**Finding the share of B replaced by Al that gives BP (wurtzite) a target mean nearest-neighbour distance**

This page tracks a search for the share of B replaced by Al that brings the mean nearest-neighbour distance of BP (wurtzite) to 2.3433 Å within 0.0200 Å, with each run done in GPAW at the LDA level. The settings open to us are 0, 33.3, 50, 83.3 and 100 %, and no runs are possible in between.

Starting from 33.3 %, the result is 2.0258 Å. This is too low, and a single run does not tell us which way to go, so a second run is made at 50 %. It gives 2.0601 Å. The value changed the right way but fell short, so we push on to 83.3 %, which yields 2.1877 Å.

The change was in the right direction but not large enough, so the next run at 100 % goes further and gives 2.3519 Å. This meets the tolerance, and the search is finished. An interpolation between the runs places the exact value of 2.3433 Å at about 99.1 %.